### Search over biaxial strain in the (0001) plane for a target mean nearest-neighbour distance in Zr2NbO6 (P-3m1)

Using VASP with r2SCAN, we look for the biaxial strain in the (0001) plane at which the mean nearest-neighbour distance of Zr2NbO6 (P-3m1) comes to 2.1400 Å, to within 0.0020 Å. At settings other than 0, +1.2, +2.4 and +3.6 %, no runs can be done.

With 0 % as the starting point, the value is 2.1728 Å. Starting from an extreme setting gave a value that was too high. That leaves settings on one side only, and +2.4 % comes next, with a result of 2.1563 Å. That step went the right way but not far enough, so +3.6 % is next. It gives 2.1392 Å. The target of 2.1400 Å is met within the tolerance, and the search is complete after three runs. By interpolation, the setting for exactly 2.1400 Å is roughly +3.54 %.